Finding the pressure that gives TiH2 (fluorite) a chosen lattice parameter a

We want the lattice parameter a of TiH2 (fluorite) at 4.3573 Å, within 0.0020 Å. Calculations with MACE-MPA-0 in MACE tell us which pressure achieves this. The answer has to come from a fixed set of settings, because runs are possible only at 0, 1.5, 3, 4.5 and 6 GPa.

At 0 GPa, our first run yields 4.3984 Å.

The last value is too high, and pressure usually shortens the lattice parameters. So we step to 1.5 GPa, where the calculation returns 4.3852 Å.

If we draw a straight line through the last two results, it hits the target near 4.7 GPa. At 4.5 GPa, the nearest setting, we obtain 4.3613 Å.

The value approaches the target but does not reach it. At 6 GPa, further along, we get 4.3504 Å.

Settings 4.5 GPa and 6 GPa are neighbours, and their results bracket 4.3573 Å. Neither result is close enough. We report 4.5 GPa as the closest, at 4.3613 Å, and a linear interpolation puts the target near 5.1 GPa.